Finding a crystal with a given minimum direct gap among crystals that contain oxygen

The question was which of 12 crystals that contain oxygen came to a minimum direct gap of 6.185 eV, within 0.200 eV. Candidates were calculated one after the other with HSE06@PBE in GPAW. Before these runs, the structures had been relaxed using PBEsol. Candidates, with their mean atomic mass already known:

| candidate | mean atomic mass (u) |
|---|---|
| CaZnCd2O4 (P3m1) | 49.28 |
| Y2O3 (R-3c) | 45.16 |
| MgZn2O3 (P-3m1) | 33.84 |
| SiAs2O7 (P6_3/m) | 28.99 |
| La2SO6 (C2/c) | 45.10 |
| Sb2O3 (Pccn) | 58.30 |
| Al2In2S5O (C2) | 45.99 |
| ZrSi2O6 (C222) | 27.04 |
| Ga2CdO4 (Cc) | 45.12 |
| LiO (P-62m) | 11.47 |
| MoSnPbO6 (P312) | 57.54 |
| Ca4PtO6 (R-3c) | 41.04 |

The next candidate was chosen using earlier results for crystals that contain oxygen, in which a higher mean atomic mass mostly came with a smaller minimum direct gap. Run 1 was on La2SO6. The minimum direct gap came to 7.856 eV. Since the value was too high, the next candidate needed a higher mean atomic mass. MoSnPbO6, at 57.54 u, was run and gave 2.022 eV. A linear estimate gave a mean atomic mass of about 48.66 u for the target. Among the remaining crystals, CaZnCd2O4 (49.28 u) came nearest. It gave 1.773 eV. For CaZnCd2O4, the result moved away from the target, against the expected trend. The mean atomic mass alone did not settle it. The search was continued. Result too low. Moved to a lower mean atomic mass with Y2O3 (45.16 u): 6.299 eV. The value fell within the tolerance, so the search ended with this crystal.